# Share of Zr replaced by Ti as a handle on the formation energy of ZrRe2 (P6_3/mmc)

For ZrRe2 (P6_3/mmc), the task is to tune the share of Zr replaced by Ti until the formation energy is −0.22 eV/atom to within 0.01 eV/atom. The calculations were done with PET-OMat-S in UPET. For reference, the setup only allows runs at 0, 25, 50, 75 and 100 %.

First run: 50 %, giving −0.30 eV/atom.

That's too low, and from one run there's no telling which way to go, so the second run is at 25 %. It gives −0.34 eV/atom.

Drawing a straight line through the last two results puts the target at roughly 100 %. The closest available setting, 100 %, gives −0.22 eV/atom.

That's within the tolerance, so the search is done.